Target: a mean nearest-neighbour distance of 2.472 Å for Ge (diamond), within 0.010 Å. Setting varied: share of Ge replaced by Si. Method: PBE in GPAW 26.7.0. Values are available at 0, 37.5, 62.5, 87.5 and 100 %. Other settings have no entries.

The first run, at 0 %, gives 2.498 Å.

At the end setting of the first run, the value was too high. So the search can only move one way. 37.5 % comes next, with a result of 2.441 Å. There is no setting within the tolerance. The target, 2.472 Å, lies between the results for 0 % and 37.5 %. No other setting falls between these two. Of the two, 0 % is closer, with 2.498 Å. A linear estimate for the target is about 17 %.